The share of Pt replaced by Ir required for a chosen density of states near the Fermi level in PdPtGe (Pm)

The task is to find the share of Pt replaced by Ir that puts the density of states near the Fermi level of PdPtGe (Pm) at 0.522 states/eV per atom, with a tolerance of 0.020 states/eV per atom. We calculate with PBEsol, using VASP 6.6.1. The available settings are 0, 33.3, 66.7 and 100 %. There are no runs at any other setting.

We start at 0 %. That gives 0.229 states/eV per atom. Too low at an extreme setting means the search can only move one way. The next run uses 66.7 % and returns 0.523 states/eV per atom. 0.523 states/eV per atom at 66.7 %: on target. In total, two runs. If we interpolate between runs, the value 0.522 states/eV per atom falls at about 66.5 %.